# Finding the pressure that gives MgTe (wurtzite) the wanted minimum direct gap

I looked for the pressure at which MgTe (wurtzite) has a minimum direct gap of 2.94 eV, within 0.02 eV. The runs used PBE+D3(BJ) in VASP. Keep in mind that the settings are limited to 0, 1, 2, 3 and 4 GPa.

The first run, at 0 GPa, gave 2.57 eV. The first run used a setting at one end of the range, and its value was too low. So only settings on one side are left. Next I tried 2 GPa. It gives 2.80 eV. A straight line through the two latest results hits the target near 3.2 GPa. The nearest setting is 3 GPa, and there the result was 2.90 eV. Right direction, not far enough. I moved on to 4 GPa, and got 3.00 eV. I could not reach 2.94 eV. The neighbouring settings 3 GPa and 4 GPa bracket it, but both results are outside the tolerance. 3 GPa is closest, with 2.90 eV. A straight line between them crosses the target near 3.4 GPa.